The goal is a volume per atom of 23.22 Å³ for Na2CdSnSe4 (C2/m), within 0.04 Å³. We vary the biaxial strain in the (010) plane and calculate with PBEsol in GPAW 26.7.0. Calculations are available only at -2.25, -1.5, -0.75 and 0 %.

We start at 0 %. This gives 23.74 Å³.
So far the value is too high. The next setting is −1.5 %, chosen because stretching a crystal usually gives it more volume. It gives 23.24 Å³.
This value is close enough to 23.22 Å³. The search is complete after two runs.